We seek the biaxial strain in the (110) plane at which Zn3Ni2Cu (P4/mmm) has a strain normal to the plane of 1.014 %, to within 0.200 %. The strain normal to the plane is calculated with PET-OMat-S using UPET. Consider only -2, -1, +1 and +2 %, since runs at any other setting are not possible here.

A first calculation at -2 % gives 2.115 %.

With the value too high, the next setting is chosen on the side indicated by the fact that a crystal that is stretched in a plane usually gets thinner across it. This is +1 %, and the result is -1.018 %.

From the last two runs, a linear estimate gives -0.9 %. The run at the nearest setting, -1 %, yields 1.067 %.

This meets the target of 1.014 % within the tolerance. The search ends after three runs.